There are 11 crystals of space group P3m1 to choose from, and the goal is a minimum optical phonon frequency of 116 cm⁻¹ within 3 cm⁻¹. Candidates are calculated in turn with SevenNet-l3i5 in SevenNet 0.13.0. The table lists the bulk modulus for each candidate, as obtained in earlier calculations.

```
candidate   bulk modulus (GPa)
CoCuAgIr                 174.9
TaNbN                    253.2
Cd4TeSeS2                 45.2
TiTa2NbCo8               218.4
YScInN3                  180.0
BaCd2BiSb                 28.2
ZrHfTiN3                 255.4
GaCuSO                    71.1
YScAlN3                  180.1
YScGaN3                  186.6
LiSbTeSe                  26.7
```

Among crystals of space group P3m1, a higher bulk modulus has mostly gone with a higher minimum optical phonon frequency in earlier results, so the next candidate is chosen accordingly. First up is Cd4TeSeS2. Its minimum optical phonon frequency comes out at 25 cm⁻¹. Since the value falls short, a candidate with a higher bulk modulus comes next. That is TaNbN (253.2 GPa), which gives 114 cm⁻¹. That matches the target within the tolerance, so the search stops with this crystal.